To find a crystal among 9 crystals that contain tin with a maximum zone-centre phonon frequency without LO shift of 235.78 cm⁻¹ (within 30.00 cm⁻¹), candidates were calculated one after another at the PBEsol level using VASP 6.6.1. Earlier calculations provide the mean nearest-neighbour distance for every candidate, as summarized below.

| candidate | mean nearest-neighbour distance (Å) |
|---|---|
| GeSn2S3 (P-3m1) | 2.7835 |
| SnO2 (P4_2/nmc) | 2.0369 |
| LiNi2Sn (Heusler) | 2.5629 |
| SiGe2SnO8 (Cmmm) | 1.8611 |
| Na2HgSn (F-43m) | 3.1184 |
| Ca2TiSnO6 (P4/mmm) | 2.0957 |
| AgAu2Sn (F-43m) | 2.8887 |
| ZrHfSn2O6 (Fm-3m) | 2.2208 |
| RhSn (NiAs type) | 2.6655 |

The choice among the candidates is guided by earlier results for crystals that contain tin, in which a larger mean nearest-neighbour distance mostly came with a lower maximum zone-centre phonon frequency without LO shift. The first candidate is ZrHfSn2O6, with a calculated maximum zone-centre phonon frequency without LO shift of 857.99 cm⁻¹. The value lies above the target, and the next candidate, Na2HgSn, has a larger mean nearest-neighbour distance of 3.1184 Å. It yields 180.78 cm⁻¹. Since the result falls short of the target, we moved to a smaller mean nearest-neighbour distance and calculated AgAu2Sn (2.8887 Å), obtaining 122.36 cm⁻¹. The value for AgAu2Sn departs further from the target, against the expected trend, so the mean nearest-neighbour distance is evidently not the only factor. Being too low, this led us to a candidate with a smaller mean nearest-neighbour distance, namely GeSn2S3 (2.7835 Å), for which the calculation gives 238.13 cm⁻¹. This matches the target of 235.78 cm⁻¹ within the tolerance, so this crystal is the one in question.